# Pressure and the minimum direct gap of InGaZnO4 (R3m)

For InGaZnO4 (R3m), the pressure is varied until the minimum direct gap reaches 4.4 eV, within 0.1 eV. Each value comes from DD-r2SCANH in the unnamed code. The crystal structures were relaxed beforehand with r2SCAN. Only the settings 0, 2.5, 5 and 10 GPa are available for runs.

A first run at 0 GPa yields 4.0 eV. 2.5 GPa is tried next and gives 4.1 eV. It was the only direction left, because the first run used an extreme setting and its value was too low. A straight line through the last two runs reaches the target at about 10.0 GPa. The nearest available setting is 10 GPa, which gives 4.4 eV. The result lies within the tolerance, and the search ends after three runs.